### Control of the share of Mg replaced by Sn to set the density of Mg3ZnO4 (Cmmm)

We determine the share of Mg replaced by Sn at which the density of Mg3ZnO4 (Cmmm) reaches 4.4 g/cm³ within 0.1 g/cm³, using PBEsol calculations in GPAW. Calculations are available only at the following settings: 0, 33.3, 66.7 and 100 %.

The first setting, 100 %, yields 7.2 g/cm³.

With the first result, obtained at the end of the range, exceeding the target, the remaining candidates all lie on one side. 33.3 % follows and yields 5.4 g/cm³.

Since the previous step was too small, the next setting is 0 %, with 4.4 g/cm³.

With this result inside the tolerance, the search concludes after three runs.